The question here is which of 10 films that contain phosphorus has an ionisation energy of 5.30 eV, within 0.02 eV. The ionisation energy is calculated one candidate at a time with PBE in GPAW 26.7.0. The crystal structures used here had been relaxed beforehand with a different method, PBEsol. The table below lists the band gap of each candidate, taken from earlier calculations.

```
candidate          crystal structure                     film  band gap (eV)
GaAlP2(100)                   Pmn2_1                    5.8 Å            1.2
AlGaSbP(11-20)                  P3m1                    4.1 Å            1.6
Ga2InAsP2(010)                  Imm2                   12.0 Å            0.6
GaP(110)                 zinc blende                    9.6 Å            1.0
In2TlP3(11-20)                  P3m1                    8.4 Å            1.1
GaInP2(100)                   Pmn2_1                    8.0 Å            1.8
AlPO4(100)                       I-4                    7.6 Å            3.7
B3AsP2(110)                        –  10 Å, As at the surface            0.5
Al6Sb3AsP2(010)                   Cm                   18.6 Å            0.4
AlGa4InAs2P4(010)                 Cm                   17.8 Å            0.8
```

The choice of candidates was guided by a trend seen in earlier results for films that contain phosphorus: those with a larger band gap mostly have a higher ionisation energy.

For the first candidate, GaAlP2(100), the calculated ionisation energy is 5.62 eV. The result lies above the target, so GaP(110) is tried next, as its band gap is smaller (1.0 eV). It gives 5.29 eV. This result is close enough to the target of 5.30 eV, so the search ends with this crystal after two runs.